Steering the minimum direct gap of Fe2SnPbO6 (R3) with the shear strain between [1-100] and [11-20]

The goal is to find the shear strain between [1-100] and [11-20] at which the minimum direct gap of Fe2SnPbO6 (R3) comes to 0.51 eV, give or take 0.01 eV. The tool for this is PBEsol, run in SIESTA. These calculations start from structures relaxed with PBE. Runs were possible at a fixed set of values, namely 0, +2.25, +4.5 and +6.75 %.

At +4.5 %, the first calculation yields 0.47 eV. This falls short of the target. With only one run, the right direction is unknown. A second run at 0 % gives 0.55 eV.

A straight line through the last two runs reaches the target at about +2.2 %. The nearest available setting is +2.25 %, which gives 0.51 eV. The value falls within the tolerance. With three runs, the search is complete.